The task is to find, among 16 crystals of two elements, one whose density is 18.46 g/cm³ to within 0.60 g/cm³. Each candidate is calculated in turn with PET-OMat-S in UPET 0.3.1. For every candidate we already know the mean atomic mass, as the following table shows.

```json
[
  {"candidate": "YBr3", "structure": "ReO3 type", "mean atomic mass (u)": 82.2},
  {"candidate": "HgSe", "structure": "rock salt", "mean atomic mass (u)": 139.8},
  {"candidate": "CdAs2", "structure": "I4_122", "mean atomic mass (u)": 87.4},
  {"candidate": "In3Cd", "structure": "P6_3/mmc", "mean atomic mass (u)": 114.2},
  {"candidate": "CoSi", "structure": "Pmmn", "mean atomic mass (u)": 43.5},
  {"candidate": "PrCd3", "structure": "R-3m", "mean atomic mass (u)": 119.5},
  {"candidate": "ScGe", "structure": "Cmcm", "mean atomic mass (u)": 58.8},
  {"candidate": "Y2B", "structure": "R-3m", "mean atomic mass (u)": 62.9},
  {"candidate": "NbIr3", "structure": "Cu3Au type", "mean atomic mass (u)": 167.4},
  {"candidate": "YAl3", "structure": "Cu3Au type", "mean atomic mass (u)": 42.5},
  {"candidate": "LiIn", "structure": "CsCl type", "mean atomic mass (u)": 60.9},
  {"candidate": "CoPt3", "structure": "Cu3Au type", "mean atomic mass (u)": 161.0},
  {"candidate": "In3Ni", "structure": "C2/m", "mean atomic mass (u)": 100.8},
  {"candidate": "Si5Ge3", "structure": "Pm", "mean atomic mass (u)": 44.8},
  {"candidate": "NbSn2", "structure": "Fddd", "mean atomic mass (u)": 110.1},
  {"candidate": "ZrCd3", "structure": "Cu3Au type", "mean atomic mass (u)": 107.1}
]
```

The search is guided by a trend seen in earlier results for crystals of two elements, where a higher mean atomic mass mostly goes with a higher density. The search starts at ZrCd3, and the density we obtain is 8.21 g/cm³. That is too low, so we turn to a crystal with a higher mean atomic mass: CoPt3, with 161.0 u. It gives 18.28 g/cm³. So this crystal fits the target within the tolerance, and we stop here.